A crystal with a set maximum gap near the Fermi level among point defects in crystals that contain indium

Candidates: 10 point defects in crystals that contain indium. Wanted: a maximum gap near the Fermi level of 2.3 eV, tolerance 0.1 eV. The maximum gap near the Fermi level is computed candidate by candidate with r2SCAN in the unnamed plane-wave code.

For each candidate, the distance to the site's neighbours is already known from earlier calculations. The values are:

| candidate | crystal structure | defect | mean distance to neighbours (Å) |
|---|---|---|---|
| Ba2YInTe5 | Cmc2_1 | Sb-doped, cell of 36 atoms | 3.09 |
| Al3InO6 | R3 | Hg-doped, cell of 40 atoms | 2.24 |
| Ga3InCu4O8 | P2/m | Al-doped, cell of 32 atoms | 1.96 |
| AlInAs2 | I-42d | 25% Pb | 2.80 |
| In4SeS5 | C2 | Cd-doped, cell of 40 atoms | 2.70 |
| GaInO3 | P6_3/mmc | 7.14% Al | 1.87 |
| Ga2In2AsP3 | Cmm2 | S-doped, cell of 32 atoms | 2.55 |
| In2SeS2 | I4_1md | Po-doped, cell of 40 atoms | 2.89 |
| InSb | zinc blende | 12.5% Gd | 2.97 |
| CuInS2 | P-4m2 | 25% Zn | 2.35 |

For point defects in crystals that contain indium, earlier results link distance to the site's neighbours and maximum gap near the Fermi level. A larger distance to the site's neighbours mostly means a smaller maximum gap near the Fermi level. The next candidate is chosen on that basis.

The first candidate is Sb-doped Ba2YInTe5. Its maximum gap near the Fermi level comes out as 0.5 eV. Too low. So the next pick has a smaller distance to the site's neighbours. CuInS2 with 25% Zn, with 2.35 Å, gives 0.7 eV. That is too low. Next comes a crystal with a smaller distance to the site's neighbours: Al-doped Ga3InCu4O8, at 1.96 Å. It gives 1.1 eV. The result is below the target. GaInO3 with 7.14% Al has a smaller distance to the site's neighbours (1.87 Å) and is tried next. It gives 2.3 eV. This is the crystal that was looked for. The search ends here.